How the biaxial strain in the (001) plane controls the density of SmB5C (P4mm)

The task is to find the biaxial strain in the (001) plane at which SmB5C (P4mm) has a density of 5.364 g/cm³, to within 0.008 g/cm³, using calculations with PBEsol in VASP 6.6.1. Only -0.5, 0, +0.5 and +1 % are available as settings for the runs, and any answer must be chosen from among them.

We begin with a run at 0 %, which gives 5.413 g/cm³. Our current result is too high, and we know that stretching a crystal usually lowers its density. This tells us which side of the range to search, and the next run, with +1 %, gives 5.314 g/cm³. Fitting a straight line through the last two runs, we expect the target at about +0.49 %, so the next run is at +0.5 %, the nearest possible setting. It gives 5.364 g/cm³. That is close enough to the target of 5.364 g/cm³, and the search stops after three runs.